Using UPET with PET-OMat-S, I determine which of 14 crystals of space group P3m1 that contain sulfur has an elastic constant C13 of 38.32 GPa, to within 0.70 GPa, by calculating one candidate after another. From earlier calculations I already have the mean nearest-neighbour distance for every candidate:

| candidate | mean nearest-neighbour distance (Å) |
|---|---|
| Zn2BeSeS2 | 2.2886 |
| Cd2TeS | 2.6481 |
| CdHgTeS | 2.6536 |
| Hg4Se3S | 2.6699 |
| Zn3Cd3TeS5 | 2.4542 |
| Zn3HgSeS3 | 2.4045 |
| Hg8Te3SeS4 | 2.6546 |
| Mg3Hg3SeS5 | 2.5243 |
| Cd6TeSe4S | 2.6729 |
| Cd4Se3S | 2.6416 |
| Zn4Se3S | 2.4353 |
| Mg2Zn4Te3S3 | 2.4624 |
| AgGaS2 | 2.4689 |
| Be3HgSeS3 | 2.1895 |

In earlier results for crystals of space group P3m1 that contain sulfur, the ones with a larger mean nearest-neighbour distance have mostly shown a lower elastic constant C13. This guides which candidate I try next.

Run 1: Cd2TeS, with an elastic constant C13 of 28.66 GPa. The last value is too low. I continue with Zn4Se3S, whose mean nearest-neighbour distance of 2.4353 Å is smaller, and get 32.17 GPa. Since the result falls short of the target, I choose Zn2BeSeS2, with a smaller mean nearest-neighbour distance of 2.2886 Å. It yields 37.76 GPa. The result is close enough to 38.32 GPa, so this crystal is my answer.